Calculations with PBEsol, run in VASP, can tell us at which share of S replaced by Se the density of ZrTiS4 (Cmmm) comes to 3.6 g/cm³, within a tolerance of 0.1 g/cm³. It helps to keep in mind that the calculations cover just 0, 25, 50, 75 and 100 %, and nothing beyond these settings.

The first run, at 100 %, gives 5.3 g/cm³.

The first run already used a setting at one end of the available range, and its result came out too high. That leaves only settings on one side to try, so the next run uses 75 %. It gives 4.9 g/cm³.

Still short of the target, we push on to 25 %. The run there yields 4.0 g/cm³.

Following a straight line through the latest two runs leads to roughly 3 %. At 0 %, the closest setting, the value is 3.6 g/cm³.

The value now falls within the accepted range around the target, so the search is complete after four runs.